Among 11 crystals that contain oxygen, one is sought with a volume per atom of 16.224 Å³, within 0.200 Å³. Since each volume per atom must be calculated with AM05+U in VASP 6.6.1, the candidates are taken one by one. For all candidates, the mean atomic mass is known in advance:

\begin{tabular}{lrr}
\hline
candidate & structure & mean atomic mass (u) \\
\hline
SnO2 & P4\_2/mnm & 50 \\
MgZnO2 & P4/mmm & 30 \\
ZrTiO4 & Cmmm & 34 \\
Ba2TiSnO6 & Fm-3m & 54 \\
Al2O3 & P-4m2 & 20 \\
Gd2O3 & P-4m2 & 72 \\
YCuSO & Pmm2 & 50 \\
Sr2ZrTiO6 & I4/m & 41 \\
Fe3O4 & Fd-3m & 33 \\
Sr3CaO4 & Pm-3m & 46 \\
Ti4Pb2O9F2 & C2/m & 46 \\
\hline
\end{tabular}

Since earlier results for crystals that contain oxygen show that a higher mean atomic mass mostly comes with a larger volume per atom, the candidates are chosen with this in mind.

The search opens with SnO2. Its volume per atom is 12.245 Å³. The value is below the target, which points to a higher mean atomic mass. Accordingly, Gd2O3 (mean atomic mass 72 u) is calculated and gives 16.207 Å³. The result falls within the tolerance, and the search among the crystals stops here after two runs.